**Search over pressure for a target lattice parameter c of SrY2TiO6 (R32)**

Using MACE 0.3.16 with MACE-MPA-0, I looked for the pressure at which the lattice parameter c of SrY2TiO6 (R32) came to 14.8327 Å, allowing a deviation of 0.0400 Å. The set of settings open to calculation was 0, 2, 4 and 8 GPa, and nothing else.

I started at 0 GPa, which gave 15.3111 Å. The result so far was too high, and pressure usually shortens the lattice parameters. That pointed to 4 GPa as the next setting, which gave 14.8386 Å. That matched the target of 14.8327 Å within the tolerance, so I stopped.